Target: a lattice parameter a of 6.1742 Å for GaSb (zinc blende), with a tolerance of 0.0040 Å. The setting to vary is the share of Ga replaced by Cd, and the calculations use r2SCAN in VASP 6.6.1. The settings available for the runs are 0, 6.25, 12.5 and 25 %, and no others.

At 6.25 %, the first result is 6.1487 Å.

Too low so far. To learn which way to move, we add a run at 12.5 %, which gives 6.1746 Å.

That is within the tolerance, and the search ends after two runs.